Screening crystals of two elements for a target volume per atom

I search 9 crystals of two elements for a volume per atom of 19.4 Å³, within 0.3 Å³, calculating each candidate in turn with r2SCAN+D3(BJ) in the unnamed code.

The mean atomic mass of all candidates is known beforehand. It is given in the following table.

```
candidate	mean atomic mass (u)
SnS2 (P6_3mc)	60.9
Li2Mg (Cmcm)	12.7
NbS2 (CdI2 type)	52.3
ZnP2 (Pna2_1)	42.4
Rh2O3 (R-3c)	50.8
Se2C (Pnma)	56.7
SnS2 (P6_3/mmc)	60.9
HgSe (P3_221)	139.8
SbS2 (C2/m)	62.0
```

Earlier results for crystals of two elements show that those with a higher mean atomic mass mostly have a larger volume per atom. I use this to choose the next candidate.

The search begins with Rh2O3. Its volume per atom is 10.5 Å³.

The result is below the target. Next is HgSe, with a higher mean atomic mass of 139.8 u, which gives 26.4 Å³.

That is too high, so I take a crystal with a lower mean atomic mass next: SbS2, whose mean atomic mass is 62.0 u. It gives 23.2 Å³.

Too high, so I move to a lower mean atomic mass and pick NbS2 (52.3 u). The result is 19.3 Å³.

That matches the target of 19.4 Å³ within the tolerance, and I stop after four runs.